The strain along [001] under uniaxial stress is varied until the mean nearest-neighbour distance of PaNa3F8 (I4/mmm) equals 2.2576 Å to within 0.0004 Å. Each run is a calculation with r2SCAN in the unnamed plane-wave code. Calculations are available only at the following settings: -1.2, 0, +1.2 and +2.4 %.

The first run, at 0 %, gives 2.2545 Å.

The present value is too low. As stretching a crystal usually moves its atoms apart, the appropriate next setting is +1.2 %. The calculation at this setting gives 2.2575 Å.

The deviation from 2.2576 Å is within the tolerance. The search is therefore complete after two runs.